### Which of the crystals that contain lanthanum has the wanted formation energy

There are 11 crystals that contain lanthanum to choose from. The aim is a formation energy of -0.45 eV/atom, within 0.10 eV/atom. Candidates are calculated one after the other with PBEsol in VASP.

Earlier calculations give the volume per atom for every candidate. The following table lists them.

| candidate | volume per atom (Å³) |
|---|---|
| LaSc2TiO6 (R32) | 12.330 |
| LaYAl2O6 (R-3) | 10.434 |
| LaAl2Ge2 (P-3m1) | 21.997 |
| LaCoNiGe2 (I-4m2) | 16.800 |
| La2TiPbO6 (R-3) | 14.731 |
| KLaRuSnO6 (F-43m) | 12.610 |
| La2PdPtSi4 (Amm2) | 19.459 |
| LaLuTaAsO8 (Cm) | 12.385 |
| LaLuO3 (P6_3/mmc) | 15.834 |
| LaScCuO4 (I4mm) | 11.942 |
| La2GaAu4Sb (R-3m) | 22.141 |

The choice is guided by a trend. For crystals that contain lanthanum, those with a larger volume per atom mostly show a higher formation energy.

First, LaLuTaAsO8 is calculated. Its formation energy is -2.76 eV/atom. Too low. We move to a larger volume per atom and select La2PdPtSi4, with 19.459 Å³. There the value is -0.83 eV/atom. Drawing a straight line through the last two points, we expect the target at a volume per atom of roughly 20.852 Å³. We take LaAl2Ge2 (21.997 Å³), the nearest remaining. The result is -0.50 eV/atom. This crystal meets the requirement, and the search ends.